Finding the share of O replaced by S that gives CaZnO2 (Pmmn) a desired maximum zone-centre vibration frequency

At which share of O replaced by S does the maximum zone-centre vibration frequency of CaZnO2 (Pmmn) come to 332 cm⁻¹, within 9 cm⁻¹? We settle this by calculations with MACE-MPA-0 in MACE 0.3.16. Calculations are available only at the following settings: 25, 50, 75 and 100 %.

The search opens with a run at 25 %, which gives 458 cm⁻¹.

Starting at the limit of the range, the first run gave too high a value. The remaining settings all lie on one side of it. Of these, 50 % comes next. Its run gives 421 cm⁻¹.

That moved in the right direction without reaching the target. A run further on, at 75 %, gives 331 cm⁻¹.

This is close enough to 332 cm⁻¹ to end the search, which took three runs in total.

It is useful to see these runs side by side, so the table below repeats each of them in the order in which it was made.

| share replaced (%) | max. vibration at Γ (cm⁻¹) |
|---|---|
| 25 | 458 |
| 50 | 421 |
| 75 | 331 |